**Finding the biaxial strain in the (001) plane that gives ZrHfO4 (Pmmn) the wanted band gap**

Here's the question: at which biaxial strain in the (001) plane does the band gap of ZrHfO4 (Pmmn) reach 4.634 eV, to within 0.020 eV? We answer it with r2SCAN calculations in VASP. Our options for the calculation are -1.5, -0.75, 0, +0.75 and +1.5 %. Any answer has to be one of these.

At 0 %, the first calculation comes out at 4.781 eV.

The result is too high. To find out which way to go, we need a second point, taken at -0.75 %, and it comes out at 4.844 eV.

From a linear estimate based on the last two runs, the target should be near +1.75 %, so the next run is at +1.5 %, the nearest available, giving 4.468 eV.

A straight line through the last two runs hits the target at about +0.51 %. The nearest available setting is +0.75 %, and there we get 4.624 eV.

So we are within the tolerance of the target and can stop here.